Which biaxial strain in the (0001) plane gives Fe4Si3Ge (R3) the wanted volume per atom

Question: for which biaxial strain in the (0001) plane is the volume per atom of Fe4Si3Ge (R3) equal to 11.831 Å³, within 0.020 Å³? I settle it with calculations at the PBE level in VASP. Runs are only possible at 0, +1, +2 and +3 %.

A first run at 0 % yields 11.518 Å³.

With the value too low, I use the fact that stretching a crystal usually gives it more volume and pick +1 % next. This gives 11.675 Å³.

A linear estimate from the last two runs puts the target at about +2.0 %. I use the nearest setting, +2 %, and obtain 11.833 Å³.

This satisfies the tolerance, so no further run is needed.